An effective hole mass of 1.46 mₑ, within 0.05 mₑ, is sought among 10 crystals that contain lithium. Candidates are calculated one after another with PBE in CP2K.

The table lists the candidates with their band gap. The values come from earlier calculations.

| candidate | structure | band gap (eV) |
|---|---|---|
| Li2TaNbGe2O10 | P2_1/m | 3.517 |
| KLiZrN2 | P-4m2 | 1.975 |
| Li3AgSe2 | R-3m | 1.435 |
| LiTaNbAgO6 | C2 | 2.372 |
| CsLiTa2O6 | R3m | 3.114 |
| LiAlO2 | P4_12_12 | 4.593 |
| LiTaO3 | P4/mbm | 2.454 |
| Cs2LiScCl6 | R-3m | 3.779 |
| LiGaO2 | P4/mmm | 0.599 |
| Li3InO2 | R-3m | 0.850 |

Earlier results for crystals that contain lithium suggest a rule. A larger band gap mostly comes with a larger effective hole mass. Candidates were chosen with this in mind. The first candidate is LiAlO2. Its effective hole mass is 2.60 mₑ. The value is too high. The search moves to a smaller band gap. LiTaNbAgO6, with 2.372 eV, gives 2.42 mₑ. This exceeds the target. Li3InO2 is chosen next, since its band gap of 0.850 eV is smaller. The result is 1.46 mₑ. This crystal is the one sought. The search needed three runs in total.